Aim: find among 11 crystals that contain samarium one whose volume per atom is 15.86 Å³, within 0.60 Å³. Candidates are run one by one with PBE in VASP. Known values of mean atomic mass for all candidates:

| candidate | structure | mean atomic mass (u) |
|---|---|---|
| Sm2Ni3Si5 | Ibam | 61.7 |
| SmLuIn2 | Heusler | 138.7 |
| Sm2Mn17C3 | R-3m | 57.8 |
| SmCr2Fe4Sb6 | Cmcm | 92.9 |
| Sm2Fe4Co13 | R3m | 67.9 |
| Sm6Co2Sn | Immm | 126.5 |
| Sm2V17C3 | R-3m | 54.7 |
| Sm3AlNiS7 | P6_3 | 63.4 |
| Sm2Mn4Al5Pt3 | Cmcm | 88.6 |
| SmZnGaCo2 | P4/nmm | 80.7 |
| SmCd | CsCl type | 131.4 |

For crystals that contain samarium, earlier data show a larger volume per atom mostly accompanying a higher mean atomic mass. That trend informs which candidate comes next.

We begin with Sm3AlNiS7. Its volume per atom is calculated as 21.23 Å³. As the result is above the target, the next candidate should have a lower mean atomic mass. Sm2V17C3, at 54.7 u, comes out at 14.42 Å³. A straight line through the last two results puts the target at a mean atomic mass of about 56.5 u. Of those left, Sm2Mn17C3 (57.8 u) is nearest, and it gives 12.20 Å³. Against expectation, Sm2Mn17C3 lands further from the target. Mean atomic mass is evidently not the only factor, and the search continues. As the result is below the target, the next candidate should have a higher mean atomic mass. Sm2Ni3Si5, at 61.7 u, comes out at 15.50 Å³. That matches the target of 15.86 Å³. Search closed after four runs.